At which biaxial strain in the (0001) plane does the mean nearest-neighbour distance of ZnSiN2 (R3m) reach 1.775 Å, within 0.001 Å? This is determined here through PBE+D3(BJ) calculations in VASP. Only the settings -1.5, -0.75, 0, +0.75 and +1.5 % are accessible to the calculations.

The run at +1.5 % returns 1.790 Å.
At this stage the result is too high. It is known that stretching a crystal usually moves its atoms apart. The search therefore moves to 0 %, where the value is 1.779 Å.
A straight line through the last two runs reaches the target at about -0.55 %. The nearest available setting, -0.75 %, gives 1.775 Å.
This meets the target within the tolerance. The search concludes after three runs.